Searching crystals of space group R-3m that contain carbon for a target elastic constant C33

Goal: an elastic constant C33 of 239.0 GPa ± 10.0 GPa among 12 crystals of space group R-3m that contain carbon. Candidates are calculated one by one (PET-OMat-S, UPET 0.3.1). Earlier calculations give the volume per atom of each candidate:

\begin{tabular}{lr}
\hline
candidate & volume per atom (Å³) \\
\hline
SnC & 17.0 \\
Hf5CN4 & 11.8 \\
V5C2N3 & 8.9 \\
TiTa2C2 & 12.5 \\
Ti2Fe4SnC & 12.2 \\
TaNbC2 & 11.3 \\
Tl4C3 & 19.9 \\
ZrTaC2 & 12.0 \\
Ti4VC5 & 9.9 \\
Zr2BC & 13.8 \\
TaNb3C4 & 11.4 \\
VMoC2 & 9.7 \\
\hline
\end{tabular}

For crystals of space group R-3m that contain carbon, earlier results link a larger volume per atom mostly to a lower elastic constant C33. The next candidate is picked accordingly. For ZrTaC2, tried first, the elastic constant C33 comes out at 474.0 GPa. Above the target, so a larger volume per atom is needed: SnC, at 17.0 Å³, gives 238.2 GPa. So this crystal is the one sought.